Finding a target density for AlIn2N3 (Cmc2_1) by varying the pressure

Here we search for the pressure that gives AlIn2N3 (Cmc2_1) a density of 6.08 g/cm³, with a tolerance of 0.03 g/cm³, by running PBE calculations in VASP. Runs are available at 0, 5, 10 and 20 GPa and at no other settings.

Our starting point is 0 GPa, which gives 5.89 g/cm³. A value that is too low can be corrected with some basic physics: pressure raises the density. So we move to 10 GPa. This gives 6.27 g/cm³. A straight line through the last two runs reaches the target at about 5.0 GPa. The nearest available setting is 5 GPa, which gives 6.09 g/cm³. This lies within the tolerance, so we are done.